**Picking a crystal from crystals of space group C222 to match a set formation energy**

I want to find, among 14 crystals of space group C222, one with a formation energy of -2.63 eV/atom within 0.10 eV/atom. Each candidate is calculated separately with PBEsol in the unnamed code. Earlier calculations give the mean nearest-neighbour distance of each candidate, as listed below.

```
candidate      mean nearest-neighbour distance (Å)
In6SbAsP4                                    2.584
Mn2TeSe                                      2.511
MgZnHgTe3                                    2.717
ZrSi4GeO12                                   1.644
NbGa6W2                                      2.615
Zr3HfO8                                      2.061
Mg2CdHg2Te5                                  2.797
Sr2TiTaNi2As4                                2.623
CuAuSn8                                      2.772
Ti2SnO6                                      1.816
AuSn2Bi2                                     2.930
AlGa2In3As6                                  2.510
Hf2SnO6                                      1.934
TiGe2O6                                      1.748
```

Among crystals of space group C222, a larger mean nearest-neighbour distance has mostly gone with a higher formation energy in earlier results, and this guides my choice. My first choice is Ti2SnO6, which gives -2.44 eV/atom. Too high. I move to a smaller mean nearest-neighbour distance and choose TiGe2O6 (1.748 Å), which gives -2.08 eV/atom. The value for TiGe2O6 moved the wrong way. The mean nearest-neighbour distance is clearly not the only thing that counts, and I continue. To bring the value down I need a smaller mean nearest-neighbour distance, so I calculate ZrSi4GeO12 (1.644 Å) and find -2.68 eV/atom. This is the crystal I was looking for, found after three runs.